For 13 crystals that contain oxygen, the elastic constant C11 is computed candidate by candidate with SevenNet-0 in SevenNet 0.13.0 until one reaches 282 GPa within 7 GPa. Previously calculated formation energies for all candidates are as follows.

```
candidate          structure  formation energy (eV/atom)
KBa4Sb3O              I4/mcm                     -1.3432
Sr2TiNbO6             P4/mmm                     -2.9867
CsLaPb2O6             P4/mmm                     -1.5990
Zr2SiSnO8              I-4m2                     -2.6807
CaAl2SnO6                R-3                     -2.6293
MgZn2CdO4              P-42m                     -1.6323
Ga6BiPO14                R3m                     -1.6677
BaTaO3      cubic perovskite                     -2.9136
ScAlSnPbO6                R3                     -2.2895
ScAlIn2O6              P-6m2                     -2.4125
MgZnO2                  P3m1                     -2.0725
Al2SeO2               I4/mmm                     -1.9343
Zn3HgO4                 P3m1                     -1.1151
```

Among crystals that contain oxygen, previous calculations indicate that those with a higher formation energy mostly have a lower elastic constant C11, which is used to select the next candidate.

1. For ScAlSnPbO6, the first candidate, the calculated elastic constant C11 is 247 GPa.
2. The last value lies below the target. Moving to a lower formation energy, CaAl2SnO6 (-2.6293 eV/atom) is calculated, and 279 GPa is obtained.

The crystal therefore matches the target of 282 GPa within tolerance, after two runs.